### Target volume per atom of TiIr3 (Cu3Au type): search over pressure

The pressure at which the volume per atom of TiIr3 (Cu3Au type) comes to 13.946 Å³, within 0.020 Å³, is sought. Calculations were performed with HSE06 in the unnamed plane-wave code. No settings other than 0, 2, 4, 6 and 8 GPa were considered in the calculations.

The first run, at 6 GPa, gives 13.855 Å³. The next run used 2 GPa, which gave 14.013 Å³. This setting was chosen on the side indicated by physics, since pressure lowers the volume per atom and the preceding value was too low. The last two runs, joined by a straight line, place the target at about 3.7 GPa. At 4 GPa, the nearest setting available, 13.933 Å³ is obtained. The target 13.946 Å³ is thereby reached within the tolerance, and no further runs were made.

A complete record of the runs, arranged in the order in which they were made, is given in the table below.

<table>
<tr><th>pressure (GPa)</th><th>volume per atom (Å³)</th></tr>
<tr><td>6</td><td>13.855</td></tr>
<tr><td>2</td><td>14.013</td></tr>
<tr><td>4</td><td>13.933</td></tr>
</table>